## TlBiS2 (R-3m): energy above the undeformed crystal against biaxial strain in the plane normal to [001]

Exercise: at which biaxial strain in the plane normal to [001] does the energy above the undeformed crystal of TlBiS2 (R-3m) reach 7.1 meV/atom, within 0.5 meV/atom? We answer this with PBEsol calculations in the unnamed code. Consider only -3, -2.4, -1.2 and -0.6 %, since runs at any other setting are not possible here.

Start with -0.6 %. The result is 0.4 meV/atom. With the value too low, the next setting is chosen on the side indicated by the fact that the energy rises as the crystal is deformed further. This is -2.4 %, and the result is 7.2 meV/atom. The value is accepted. In total, two runs were made.